The goal is the biaxial strain in the (0001) plane at which CoNiRuSi6 (P3m1) has a volume per atom of 13.58 Å³, to within 0.02 Å³. Runs use PBE in the unnamed plane-wave code. The calculations can be run at -1.5, -0.75, 0, +0.75 and +1.5 % and at no other settings.

Starting at 0 %, the result is 13.75 Å³. The value so far is too high. Since stretching a crystal usually gives it more volume, the next setting is -0.75 %, which gives 13.66 Å³. A straight line through the last two runs reaches the target at about -1.42 %. The nearest available setting is -1.5 %, which gives 13.59 Å³. With this result inside the tolerance, the search is complete.